To find the strain along [0001] under uniaxial stress giving InB2N3 (P3m1) a volume per atom of 8.61 Å³ (tolerance 0.01 Å³), a series of PBEsol calculations was carried out in VASP 6.6.1. The settings open to calculation are limited to -3.6, -2.4, -1.2 and 0 %.

A first run at 0 % yields 8.67 Å³. At this stage the result is too high. It is known that stretching a crystal usually gives it more volume, so the search moved to -2.4 %, which gave 8.56 Å³. A straight line through the last two runs reaches the target at about -1.3 %. The nearest available setting is -1.2 %, which gives 8.61 Å³. This lies within the tolerance, so the search ends here.

The table below gives every run, in chronological order.

| strain (%) | volume per atom (Å³) |
|---|---|
| 0 | 8.67 |
| -2.4 | 8.56 |
| -1.2 | 8.61 |